Biaxial strain in the (001) plane required for a target in-plane stress in NbW2 (I4/mmm)

Target: an in-plane stress of -8.313 GPa for NbW2 (I4/mmm), within 0.800 GPa. Variable: biaxial strain in the (001) plane. Method: PBE in CP2K. Runs are available only at -1.6, -0.8, +0.8 and +1.6 %.

The search begins at +1.6 %, with a result of 7.142 GPa. More stretching needs more tensile stress. With the value too high, the next run uses +0.8 % and gives 3.663 GPa. The last two runs, joined by a straight line, put the target near -1.95 %. The run at -1.6 %, the closest setting available, gives -8.072 GPa. This is within tolerance. The search ends.